Here we search for the share of S replaced by Te that brings the maximum zone-centre vibration frequency of Li2S (antifluorite) to 434 cm⁻¹ within 6 cm⁻¹, using PBEsol in VASP. The available settings are 0, 25, 75 and 100 %, and no others can be used for a run.

We start at 25 % and obtain 508 cm⁻¹. That is too high, and from a single run we cannot tell which way to go. A second run at 0 % gives 509 cm⁻¹. That moved us away from the target. The next run is at 75 %, on the other side, and gives 438 cm⁻¹. Since this lies within the tolerance, we stop here.